# Finding the biaxial strain in the (0001) plane that sets the volume per atom of Si7GeC8 (R3m)

Calculations with PBE in the unnamed code are used to locate the biaxial strain in the (0001) plane at which the volume per atom of Si7GeC8 (R3m) equals 11.009 Å³ to within 0.020 Å³. Runs are available only at -0.8, 0, +0.8 and +1.6 %.

A first calculation at 0 % yields 10.708 Å³. The result so far is too low. Since stretching a crystal usually gives it more volume, the next run uses +0.8 %, which gives 10.863 Å³. From the last two runs, a straight line places the target at roughly +1.55 %, so the nearest available setting, +1.6 %, is run next and gives 11.020 Å³. The result matches the target of 11.009 Å³ within the tolerance, so the search stops after three runs.